The task: find the strain along [100] under uniaxial stress that gives Cu2ZnSnSe4 (I-4) a volume per atom of 23.77 Å³, within 0.01 Å³. We use PET-OMat-S in UPET. The available runs use -3, -2, -1 and 0 %, and nothing lies in between.

At 0 %, the first calculation yields 23.89 Å³. So far the value is too high. We know that stretching a crystal usually gives it more volume. This points to -1 % as the next setting, and it yields 23.83 Å³. A linear estimate gives about -2.0 %. Since -2 % is the nearest available setting, we run it and get 23.77 Å³. That is close enough to the target of 23.77 Å³, and the search ends here.